Target: an in-plane stress of -1.4 GPa for MgZnSiO4 (Imma), within 0.3 GPa. The setting to vary is the biaxial strain in the (001) plane. All runs use rigid-ion Morse in LAMMPS 22 Jul 2025. The search is limited to -1.6, -0.8, +0.8 and +1.6 %. Runs cannot be made at any other setting.

A first calculation at +0.8 % gives 1.4 GPa. The value so far is too high. It is known that more stretching needs more tensile stress. The next setting is therefore -0.8 %. It gives -1.5 GPa.

This lies within the tolerance. The search took two runs. Exactly -1.4 GPa would lie at about -0.745 %. This follows from interpolation between the runs.